Target transverse speed of sound: candidates among crystals of space group P-6m2

The task is to find a transverse speed of sound of 5.274 km/s, within 0.090 km/s, among 9 crystals of space group P-6m2. Candidates are calculated one at a time using PET-OMat-S in UPET.

For every candidate, the mean atomic mass is known beforehand and given below.

| candidate | mean atomic mass (u) |
|---|---|
| LiLu2ZnIn2 | 108.6 |
| Ag2AuPd | 129.8 |
| Li6CS | 10.7 |
| Al5GaN6 | 24.1 |
| MgTiHg6 | 159.5 |
| Co2AgPd | 83.0 |
| TiNi6Si3Ge3 | 54.0 |
| Ta6AlSiC4 | 99.1 |
| Ta2Nb3P5 | 79.5 |

The choice is guided by earlier results for crystals of space group P-6m2: where the mean atomic mass is higher, the transverse speed of sound is mostly lower.

1. The first candidate is Ta6AlSiC4, and its transverse speed of sound comes out as 3.321 km/s.
2. Too low. The next choice is Al5GaN6, whose mean atomic mass of 24.1 u is lower, and its result is 5.273 km/s.

With this, the crystal that was looked for is found.